At which biaxial strain in the (001) plane does the elastic constant C12 of AlB2N3 (I-4m2) reach 45.8 GPa, within 0.4 GPa? I answer this question with PBEsol calculations in Quantum ESPRESSO. For this question, I am limited to -1.6, -0.8, 0, +0.8 and +1.6 %.

A run at 0 % comes first, and it yields 40.3 GPa. That is too low, and a single run does not tell me which way to go, so I make a second run at +0.8 %. It gives 38.4 GPa.

A linear estimate based on the last two runs gives about -2.32 %. Since -1.6 % is the nearest setting available, I run it and find 45.7 GPa. At -1.6 % the value is 45.7 GPa, which meets the target of 45.8 GPa. This took three runs.